Target: electron affinity of 4.84 eV, tolerance 0.09 eV. Candidates: 15 films that contain aluminium. Method: PBE. Program: CP2K 2026.2. Calculations are made one candidate at a time. Structures used in these calculations had been relaxed with PBEsol.

The band gap of each candidate, known from earlier calculations, is listed below.

<table>
<tr><th>candidate</th><th>crystal structure</th><th>film</th><th>band gap (eV)</th></tr>
<tr><td>Al2GaAs3(11-20)</td><td>P3m1</td><td>4.0 Å</td><td>1.784</td></tr>
<tr><td>Al2B3N5(100)</td><td>C2</td><td>6.3 Å</td><td>3.287</td></tr>
<tr><td>AlGa2Bi3(100)</td><td>I-4m2</td><td>4.5 Å</td><td>0.694</td></tr>
<tr><td>Al2AsP(11-20)</td><td>P3m1</td><td>3.9 Å</td><td>2.101</td></tr>
<tr><td>AlAuAsBr(010)</td><td>Cc</td><td>13.7 Å</td><td>1.794</td></tr>
<tr><td>Al3InN4(11-20)</td><td>P3m1</td><td>6.4 Å</td><td>1.585</td></tr>
<tr><td>Al2InAsP2(100)</td><td>Imm2</td><td>8.0 Å</td><td>1.340</td></tr>
<tr><td>Al4AsP3(010)</td><td>Cm</td><td>9.8 Å</td><td>0.928</td></tr>
<tr><td>Sc3Al2N5(110)</td><td>C2/m</td><td>11.6 Å</td><td>0.676</td></tr>
<tr><td>Al2GaInP4(11-20)</td><td>R3m</td><td>9.8 Å</td><td>1.044</td></tr>
<tr><td>AlGaIn2O6(11-20)</td><td>R-3</td><td>7.9 Å</td><td>1.383</td></tr>
<tr><td>GaAlP2(110)</td><td>I-42d</td><td>9.6 Å</td><td>0.989</td></tr>
<tr><td>Al2In3P5(100)</td><td>I-4m2</td><td>4.0 Å</td><td>1.651</td></tr>
<tr><td>LiAlS2(11-20)</td><td>P3m1</td><td>9.4 Å</td><td>2.286</td></tr>
<tr><td>Sc2AlGa3N6(10-10)</td><td>P31m</td><td>9.9 Å</td><td>2.050</td></tr>
</table>

In earlier results for films that contain aluminium, crystals with a larger band gap mostly had a smaller electron affinity, and this is used to direct the search. Run 1, LiAlS2(11-20): 3.82 eV. The value is too low. AlGaIn2O6(11-20), with its smaller band gap of 1.383 eV, is calculated next and yields 5.18 eV. A straight line through the last two results puts the target at a band gap of about 1.609 eV. Of the remaining candidates, Al3InN4(11-20) (1.585 eV) comes nearest. It gives 3.93 eV. Search terminated without result. From the results so far and the search rule, the sought crystal should have a band gap between 1.383 eV and 1.585 eV. None of the untried candidates falls in this interval. Closest value obtained: 5.18 eV, for AlGaIn2O6(11-20).